Calculations with r2SCAN, carried out in the unnamed code for one candidate after another, are used to find which of 11 films that contain oxygen has an electron affinity of 4.67 eV within 0.10 eV. Geometries were taken from an earlier relaxation with PBE.

As a starting point, the band gap of each candidate is taken from earlier calculations and shown in the table.

| candidate | crystal structure | film | band gap (eV) |
|---|---|---|---|
| ZnO(10-10) | – | 14 Å, Zn at the surface | 1.208 |
| TiVO4(010) | Pmn2_1 | 3.7 Å | 0.411 |
| LiNbO3(11-20) | R3c | 10.4 Å | 3.550 |
| CaTiTeO2(11-20) | P3m1 | 5.5 Å | 1.010 |
| HfO2(001) | P2_1/c | 5.3 Å | 4.755 |
| NaLaSeO(11-20) | R3m | 16.0 Å | 2.122 |
| MgCd3O4(010) | Cm | 7.1 Å | 1.452 |
| MgZn4O5(10-10) | – | 14 Å, Mg at the surface | 1.513 |
| Ta2O5(010) | Pmmn | 13.1 Å | 1.549 |
| TiWO5(100) | Pmn2_1 | 9.5 Å | 1.519 |
| KBrO3(11-20) | R3m | 12.1 Å | 4.686 |

Within films that contain oxygen, earlier results show the electron affinity mostly falling as the band gap rises, so that a larger band gap points to a smaller electron affinity. This guides the selection.

1. We begin with MgZn4O5(10-10), which gives 3.79 eV.
2. Being too low, the value points to a smaller band gap. Accordingly, TiVO4(010) (0.411 eV) is calculated next, giving 4.74 eV.

The crystal sought is therefore this one, found within the tolerance of the target after two runs.